The task is to find, among 13 crystals that contain antimony, one with a band gap of 3.9 eV within 0.1 eV. Candidates are calculated one after another using B3LYP in VASP. Structural relaxation was done beforehand, with PBE.

For every candidate, the mean atomic mass is already known and is given in the following table.

```
candidate	structure	mean atomic mass (u)
Al4B4Sb5As3	P3m1	62
Ga4In4Sb4As3P	P3m1	93
AlSb	wurtzite	74
Ga3Sb2P	I-4m2	81
Al3SbAsP	Imm2	51
LaZnSbO	P4/nmm	86
In4Sb3As	Cm	112
NaSr3SbO6	R-3c	46
GaInSbAs	P3m1	95
Na2Sr6BiSbO12	R-3	50
TaSbO4	Cmmm	61
In8Sb3As3P2	P3m1	98
Al2BSb2As	P3m1	64
```

Earlier results for crystals that contain antimony show that those with a higher mean atomic mass mostly have a smaller band gap, and we use this to guide the choice.

The first candidate is Al2BSb2As, whose band gap comes out at 1.2 eV. This is too low, so the next candidate should have a lower mean atomic mass: NaSr3SbO6, with 46 u. It gives 4.9 eV. From a straight line through the two most recent results, we need a mean atomic mass of about 51 u. Al3SbAsP, with 51 u, is the closest of the remaining candidates and gives 2.3 eV. A straight line through the last two results puts the target at a mean atomic mass of about 48 u. Of the remaining candidates, Na2Sr6BiSbO12 comes nearest (50 u), and it gives 3.8 eV. This crystal meets the requirement, so no further candidates need to be checked.